The aim here is to find the share of N replaced by P for which BN (wurtzite) has a lattice parameter c of 4.1594 Å, within 0.0500 Å, using LDA calculations in SIESTA. Runs are limited to 0, 25, 50, 75 and 100 %, and no intermediate settings are available.

The first run, at 100 %, gives 5.2720 Å. A value that is too high at the outermost setting leaves only one direction for the search. The next run therefore used 75 %, and the value obtained was 5.0317 Å. The change was in the right direction but too small, so we move further to 50 % and obtain 4.7404 Å. A straight line through the last two runs reaches the target at about 0 %. The nearest available setting is 0 %, which gives 4.1860 Å. The target value is thus reached within the tolerance, and the search ends at this point.